**Setting the density of states near the Fermi level of Ta (bcc) by adjusting the share of Ta replaced by Ti**

The task is to find the share of Ta replaced by Ti that brings the density of states near the Fermi level of Ta (bcc) to 2.3 states/eV per atom within 0.1 states/eV per atom. I use PBEsol in FLEUR for each run. The geometries come from a prior relaxation with PBE. Runs are only possible at 0, 25, 50, 75 and 100 %.

My first calculation is at 25 %, and the result is 1.6 states/eV per atom. Since the result is too low and a single run shows no direction, I add a run at 75 %. It yields 2.0 states/eV per atom. Since the last step helped but did not reach the target, I go further, to 100 %. The result is 2.3 states/eV per atom. I am now within the tolerance of the target and stop after three runs.